## In search of the right share of In replaced by Ga: the density of AlIn3SbP3 (Cm)

My question here is simple: what share of In replaced by Ga brings the density of AlIn3SbP3 (Cm) to 4.408 g/cm³, give or take 0.020 g/cm³? To find out, I ran PBEsol calculations in VASP 6.6.1. I could only run the calculations at 0, 16.7, 66.7, 83.3 and 100 %, so the answer has to come from those settings.

I began with 100 %, which gives 4.225 g/cm³.

Because I had started at an extreme setting and fallen short, there was only one direction left to go. I moved to 66.7 % and obtained 4.395 g/cm³. That result lies within the tolerance, so two runs were all it took.